The question here is which of 15 crystals that contain yttrium has a volume per atom of 22.5 Å³, within 0.5 Å³. We calculate the volume per atom for one candidate at a time with PBEsol in ABINIT 10.8.3.

Here are the candidates with their known mean atomic mass:

<table>
<tr><th>candidate</th><th>mean atomic mass (u)</th></tr>
<tr><td>Y2O3 (P-3m1)</td><td>45</td></tr>
<tr><td>YPtBi (half-Heusler)</td><td>164</td></tr>
<tr><td>LuYScAlO6 (R3)</td><td>43</td></tr>
<tr><td>Y3BiS2O4 (Amm2)</td><td>60</td></tr>
<tr><td>LuYO3 (P3m1)</td><td>62</td></tr>
<tr><td>LiYF4 (I4_1/a)</td><td>29</td></tr>
<tr><td>Y3O (P6_322)</td><td>71</td></tr>
<tr><td>LuYSc2O6 (R3)</td><td>45</td></tr>
<tr><td>Y2TeO2 (I4/mmm)</td><td>67</td></tr>
<tr><td>YAl3Ga2N6 (Cm)</td><td>33</td></tr>
<tr><td>Ca2YTaF12 (C222)</td><td>36</td></tr>
<tr><td>LuY (R-3m)</td><td>132</td></tr>
<tr><td>YB2 (P6/mmm)</td><td>37</td></tr>
<tr><td>YInO3 (R32)</td><td>50</td></tr>
<tr><td>Y2AlGaO6 (R3)</td><td>37</td></tr>
</table>

To choose among the candidates, we lean on earlier results for crystals that contain yttrium. In those, a higher mean atomic mass mostly came with a larger volume per atom.

First up is YInO3, with a volume per atom of 13.6 Å³. Since that falls short, we go for a higher mean atomic mass. LuY, with a mean atomic mass of 132 u, gives 29.0 Å³. That is too high. The next candidate, Y3O, has a lower mean atomic mass (71 u) and gives 22.4 Å³. The result falls inside the tolerance, so this crystal is the one we were after.